With LDA in GPAW 26.7.0, 11 crystals that contain cadmium are calculated one at a time until a band gap within 0.1 eV of 3.3 eV is found. No relaxation was performed at this stage. The structures had already been relaxed with r2SCAN.

The candidates with their known mean atomic mass are as follows.

| candidate | structure | mean atomic mass (u) |
|---|---|---|
| BeCd2SeS2 | Imm2 | 62.82 |
| Cd3Te2Se | Imm2 | 111.90 |
| Cd2TeS | P4/mmm | 96.12 |
| CsCdBr3 | cubic perovskite | 97.01 |
| Mg6CdHgF16 | C2/m | 31.78 |
| Cd4SiSnO8 | P2/m | 51.74 |
| Cd4Te3S | Pm-3m | 108.06 |
| MgCdHgTe3 | P3m1 | 120.02 |
| CdSiAs2 | I-42d | 72.58 |
| CdGe2SnN4 | Cm | 54.05 |
| ZnCdSn2As4 | I-4 | 89.36 |

For crystals that contain cadmium, previous results show that the band gap is mostly smaller where the mean atomic mass is higher. The next candidate is chosen with this in mind. The search starts with Cd2TeS, which gives 0.0 eV. Below target. Next: Mg6CdHgF16, lower mean atomic mass (31.78 u). Result: 3.3 eV. The result matches the target of 3.3 eV, so this crystal is the one looked for, found after two runs.